**TaNbWC3 (P3m1): determination of the strain along [0001] under uniaxial stress that yields a target density**

This section describes a search for the strain along [0001] under uniaxial stress that brings the density of TaNbWC3 (P3m1) to 12.640 g/cm³, with a tolerance of 0.006 g/cm³. All runs use r2SCAN in GPAW. Runs are restricted to the settings -2.25, -1.5, -0.75 and 0 %.

A first calculation at 0 % yields 12.557 g/cm³. The next setting is −1.5 %, since the value so far is too low and stretching a crystal usually lowers its density. The run with −1.5 % returns 12.636 g/cm³. The search is complete after two runs: the setting −1.5 % gives 12.636 g/cm³, which meets the target of 12.640 g/cm³.